Here the search runs over 10 crystals of space group P-6m2: the aim is a maximum zone-centre phonon frequency without LO shift of 723.5 cm⁻¹, within 10.0 cm⁻¹, and each candidate is calculated on its own with r2SCAN in the unnamed code. The table that follows sets out the bulk modulus for each candidate, taken from earlier calculations.

| candidate | bulk modulus (GPa) |
|---|---|
| ZrHf3N4 | 272.3 |
| HfTaNb2N4 | 322.4 |
| TaW2C3 | 365.7 |
| TiAl2Ag | 114.5 |
| Zr2TaNbN4 | 297.3 |
| SiGe | 84.4 |
| Zr2TiNbN4 | 278.9 |
| TiNbCo6 | 246.8 |
| CuIr3 | 305.8 |
| ZrNb2MoN4 | 315.0 |

Looking at earlier results for crystals of space group P-6m2, a higher bulk modulus generally comes with a higher maximum zone-centre phonon frequency without LO shift. This trend, limited to crystals of space group P-6m2, shapes the search.

The first candidate is SiGe, with a maximum zone-centre phonon frequency without LO shift of 470.7 cm⁻¹. Since the value is below the target, a crystal with a higher bulk modulus comes next. TiNbCo6, whose bulk modulus is 246.8 GPa, yields 310.1 cm⁻¹. The result for TiNbCo6 is further from the target than before, against the rule of thumb, which means the bulk modulus does not tell the whole story. The search goes on regardless. Since the value is below the target, a crystal with a higher bulk modulus comes next. TaW2C3, whose bulk modulus is 365.7 GPa, yields 716.9 cm⁻¹. That settles it: this is the crystal that meets the target of 723.5 cm⁻¹.